### Tuning the volume per atom of ZnTe (zinc blende) by pressure

Goal: find the pressure that brings the volume per atom of ZnTe (zinc blende) to 27.18 Å³, give or take 0.10 Å³. Method: PET-OMAD-S, code: UPET 0.3.1. Calculations can be done at 0, 1.5, 3 and 4.5 GPa, and at no other setting.

At 0 GPa the result is 28.01 Å³.

The current result is too high. It helps to recall that pressure lowers the volume per atom. Following that, we moved to 1.5 GPa, with a result of 27.22 Å³.

That is close enough to 27.18 Å³ to count, so the search ends after two runs.